The aim was to find the strain along [100] under uniaxial stress at which HgO (Pnma) has a minimum direct gap of 1.728 eV, to within 0.006 eV, using r2SCAN+D3(BJ) calculations in VASP 6.6.1. Calculations are available only at -1.5, -0.75, 0, +0.75 and +1.5 %, so the answer is limited to these settings.

At 0 %, the starting point, the result is 1.787 eV.

This is too high, and since one run does not show which way to go, we made a second run at −1.5 %, which gives 1.841 eV.

From a straight line through the two latest points, the target should lie at about +1.64 %. The closest setting, +1.5 %, gives 1.728 eV.

This lies within the tolerance around the target of 1.728 eV, so the search ends after three runs.